Target: a volume per atom of 17.89 Å³ (tolerance 0.05 Å³) for Si (Ia-3), adjusted through the pressure. Method: PBE, GPAW. The computed settings are restricted to 0, 1.5, 3 and 4.5 GPa.

The first run, at 0 GPa, gives 18.54 Å³.

It is known that pressure lowers the volume per atom. As the value so far is too high, the next run used 1.5 GPa and yielded 18.18 Å³.

Drawing a straight line through the last two points places the target at about 2.7 GPa. The run at 3 GPa, the nearest available setting, gives 17.88 Å³.

With this result inside the tolerance, the search is complete. It required three runs.

The following table lists all runs in chronological order.

| pressure (GPa) | volume per atom (Å³) |
|---|---|
| 0 | 18.54 |
| 1.5 | 18.18 |
| 3 | 17.88 |